**Screening crystals of space group I-42m for a chosen effective electron mass**

The question is which of 8 crystals of space group I-42m has an effective electron mass of 0.34 mₑ. A tolerance of 0.06 mₑ is allowed. Each candidate is calculated one at a time with PBE in SIESTA.

Earlier calculations give the band gap of each candidate. The table lists these values.

| candidate | band gap (eV) |
|---|---|
| BaZrAl2O6 | 3.0 |
| LaAl2BiO6 | 2.4 |
| Na3NbO8 | 2.7 |
| Al4As3P | 1.4 |
| BaZrAl2S6 | 0.3 |
| SrZrAl2O6 | 2.8 |
| CaZrAl2O6 | 2.7 |
| ZrAl2PbO6 | 2.1 |

We limit the rule to crystals of space group I-42m. For these, earlier results show that a larger band gap mostly means a larger effective electron mass. The next candidate is chosen accordingly. The first candidate is SrZrAl2O6. Its effective electron mass comes out as 1.35 mₑ. Too high. The next candidate needs a smaller band gap. We take Al4As3P, at 1.4 eV. The result is 0.31 mₑ. This matches the target of 0.34 mₑ. The crystal sought is found after two runs.